The question is at which biaxial strain in the (0001) plane the band gap of Al2O3 (R-3c) reaches 8.271 eV, within 0.040 eV. It is answered by calculations with HSE06 in VASP. At settings other than -2.25, -1.5, -0.75 and 0 %, no runs could be done.

At -1.5 %, the first calculation yields 8.485 eV. The value lies above the target. To establish the direction of change, a further run is made at -2.25 %, which yields 8.617 eV.

A straight line fitted through the two latest points meets the target near -0.28 %. The closest setting available, 0 %, yields 8.153 eV. A linear estimate from the last two results places the target near -0.57 %. The run is made at -0.75 %, the closest available setting, and yields 8.342 eV. Between the adjacent settings -0.75 % and 0 % the result passes the target of 8.271 eV without either value lying within the tolerance. The nearest result is that of -0.75 %, 8.342 eV. Interpolating linearly, the target would be reached at about -0.47 %.